Among 10 crystals that contain barium, a crystal with a shear modulus of 18 GPa, to within 1 GPa, was sought. Candidates were calculated one after another with CHGNet 0.3.0, using the chgnet package. The following table records the volume per atom of the candidates, taken from calculations made earlier.

```
candidate,volume per atom (Å³)
Ba2ZrO4 (I4/mmm),17.57
Ba2HfO4 (I4/mmm),17.16
Ba2Fe2H2Se2O (I4/mmm),19.37
Ba2TiO4 (I4/mmm),15.86
Ba2VBiO6 (P4/mmm),15.31
BaCd2As2 (P-3m1),28.87
Ba2Fe2Se2OF2 (I4/mmm),20.07
Ba2BiSbO6 (P4/mmm),16.65
Ba2NbBiO6 (P4/mmm),16.46
BaIrO3 (cubic perovskite),13.63
```

Earlier work on crystals that contain barium had shown a general tendency for a larger volume per atom to accompany a lower shear modulus, and the search followed this tendency. Ba2VBiO6 was calculated first, and its shear modulus was found to be 51 GPa. To lower the result, a candidate with a larger volume per atom was selected, namely BaCd2As2 (28.87 Å³). It gave 4 GPa. Being too low, the result led to the choice of Ba2Fe2Se2OF2, a crystal with a smaller volume per atom of 20.07 Å³, which yielded 17 GPa. This result identified the crystal that had been sought, after three runs.